**The volume per atom at which BAs (zinc blende) reaches a target pressure**

At which volume per atom does the pressure of BAs (zinc blende) reach 0.3 GPa, within 0.1 GPa? r2SCAN+rVV10 calculations in the unnamed code answer this. Only 13.354, 13.566, 13.594, 13.899 and 14.444 Å³ are available as settings for the runs.

The first run, at 13.594 Å³, gives 0.0 GPa. We know that a smaller volume means a higher pressure. With the current value too low, this points to 13.566 Å³, which yields 0.3 GPa. That is close enough to the target 0.3 GPa, and the search ends. It takes two runs in total.